Candidates are 13 crystals of space group P-4m2. Want band gap at 0.8 eV, within 0.1 eV. PBEsol+D3 in SIESTA, one at a time.

Candidates and their mean atomic mass, known in advance:

```
candidate    mean atomic mass (u)
InAlN2                       42.5
AlGa3P4                      45.0
GaBN2                        27.1
Ga3AlAs4                     67.0
InCuSe2                      84.1
AlBN2                        16.5
GaInAs2                      83.6
In2SbP                       95.6
GaAlN2                       31.2
AlInAs2                      72.9
GaIn3Bi2As2                 122.7
Ga2SbP                       73.0
Li2CuAgS2                    41.6
```

For crystals of space group P-4m2, a higher mean atomic mass mostly goes with a smaller band gap. That is from earlier results. We use it to pick the next candidate.

First calculation, InCuSe2: 0.0 eV. Too low a result points to a lower mean atomic mass, and Ga3AlAs4, at 67.0 u, is calculated next, yielding 0.9 eV. This crystal is the one we wanted. Search done after two runs.